The aim is the biaxial strain in the (001) plane at which the mean nearest-neighbour distance of HfNbCN (P4/mmm) comes to 2.272 Å, within 0.001 Å. The runs use SevenNet-0 in SevenNet. No setting other than 0, +0.5, +1 and +1.5 % can be run.

A first calculation at +1.5 % returns 2.279 Å. The value so far is too high. Since stretching a crystal usually moves its atoms apart, the next run uses +1 %, which gives 2.272 Å. The result lies close enough to 2.272 Å, within the tolerance, and the search is complete.